**Strain along [1-100] under uniaxial stress needed for a given density in Bi2Te3 (R-3m)**

Goal: find the strain along [1-100] under uniaxial stress at which the density of Bi2Te3 (R-3m) reaches 7.64 g/cm³, within 0.01 g/cm³. Calculations with r2SCAN+D3(BJ) in the unnamed plane-wave code. Runs are possible only at -3.6, -2.4, -1.2 and 0 %.

Starting at 0 %: 7.61 g/cm³. As stretching a crystal usually lowers its density, a value that is too low calls for a step toward -2.4 %. That run gives 7.67 g/cm³. Drawing a line through the last two results gives about -1.2 %. At -1.2 % the result is 7.64 g/cm³. The target is met within tolerance after three runs. No further runs.